Mean nearest-neighbour distance of Al2Ga4AsP5 (Pmm2) as a function of pressure

The question is at which pressure the mean nearest-neighbour distance of Al2Ga4AsP5 (Pmm2) comes to 2.360 Å to within 0.001 Å. It is answered by calculations with PBEsol in the unnamed code. No setting other than 0, 1, 2 and 3 GPa can be used in the runs.

At 0 GPa the first result is 2.370 Å. The current result is too high. It is known that pressure usually brings the atoms closer together, so the search moves to 1 GPa, where the value is 2.360 Å. This is within the tolerance, and the search ends.